Choice of biaxial strain in the (100) plane for a target density in PdSn (Pnma)

We look for the biaxial strain in the (100) plane at which PdSn (Pnma) has a density of 9.351 g/cm³, within 0.010 g/cm³. The runs use PET-OMat-S in UPET. Only the following settings are available for calculation: -2, -1, 0, +1 and +2 %.

Starting at 0 % gives 9.385 g/cm³. The current result is too high. It is known that stretching a crystal usually lowers its density. The search therefore moves to +1 %, which yields 9.327 g/cm³. Result: no setting is within the tolerance. The target 9.351 g/cm³ is bracketed by the neighbours 0 % and +1 %, but both miss it. Closest: +1 %, with 9.327 g/cm³. Linear estimate for the target: about +0.6 %.